**Tuning the band gap of AlN (wurtzite) by thickness of a film with (10-10) faces**

For AlN (wurtzite), the thickness of a film with (10-10) faces is sought at which the band gap equals 2.680 eV to within 0.009 eV. The calculations employ optB86b-vdW and were run in VASP. Structural relaxation had been carried out in advance with r2SCAN, and the resulting geometries were used as given. Calculations can be carried out only at the following settings: 8.1, 10.8, 13.6 and 16.3 Å.

The initial run was made at 10.8 Å and produced 2.630 eV. This value is too low, and a single run does not show in which direction to proceed. A second run was therefore made at 8.1 Å, giving 2.530 eV. The last step went in the wrong direction, so the next run was made on the other side, at 13.6 Å. It gave 2.684 eV. This value agrees with the target of 2.680 eV within the tolerance, and the search ends here.

All of the runs discussed in this section are collected below in chronological order.

```
thickness (Å)  band gap (eV)
10.8                   2.630
8.1                    2.530
13.6                   2.684
```